**Finding the biaxial strain in the (001) plane that gives BP (zinc blende) a chosen minimum direct gap**

The task is to find the biaxial strain in the (001) plane at which BP (zinc blende) has a minimum direct gap of 3.37 eV, within 0.02 eV, using LDA in VASP. These calculations use structures previously relaxed with PBE. Calculations are available only at 0, +0.75, +1.5 and +2.25 %.

The first run, at +2.25 %, gives 3.01 eV. Too low at the end of the range: the first run leaves only one side to search. Running +1.5 % next gives 3.13 eV. By a straight line through the last two points the target lies at about 0.00 %. The run at 0 %, nearest to it, gives 3.37 eV. At 0 %, with 3.37 eV, the target of 3.37 eV is met after three runs.